The aim is to identify, from 11 crystals with the antifluorite structure, a crystal whose density equals 2.95 g/cm³ with a tolerance of 0.20 g/cm³. Candidates are calculated one after another with r2SCAN in GPAW. Each candidate is listed below together with its mean atomic mass, which is known beforehand.

\begin{tabular}{lr}
\hline
candidate & mean atomic mass (u) \\
\hline
Co2P & 49.61 \\
Li2S & 15.31 \\
Li2Te & 47.16 \\
Mg2Si & 25.56 \\
Ga2Cu & 67.66 \\
Li2Se & 30.95 \\
Na2Te & 57.86 \\
Li2O & 9.96 \\
Mg2Sn & 55.77 \\
In2Sn & 116.12 \\
Ti2Co & 51.56 \\
\hline
\end{tabular}

For crystals with the antifluorite structure, earlier data suggest that the density is mostly higher where the mean atomic mass is higher, which is used to direct the search. The search starts with In2Sn, yielding 6.29 g/cm³. The result is above the target, so Ga2Cu, with a lower mean atomic mass of 67.66 u, is calculated next and gives 7.06 g/cm³. The result for Ga2Cu moved away from the target, contrary to the rule of thumb, indicating that the mean atomic mass alone does not determine the outcome. The search therefore continues. Since the result lies above the target, the next candidate should have a lower mean atomic mass. The choice is Li2O (9.96 u), giving 2.01 g/cm³. Joining the two most recent results with a straight line indicates a mean atomic mass of roughly 20.70 u. Mg2Si, at 25.56 u, is the closest remaining choice and returns 2.00 g/cm³. With Mg2Si, the result diverges from the target despite the rule of thumb, suggesting that factors other than the mean atomic mass also play a role. The search goes on. Since the result lies below the target, the next candidate should have a higher mean atomic mass. The choice is Li2Se (30.95 u), giving 2.85 g/cm³. After five runs, Li2Se is found to give 2.85 g/cm³, within tolerance of the target.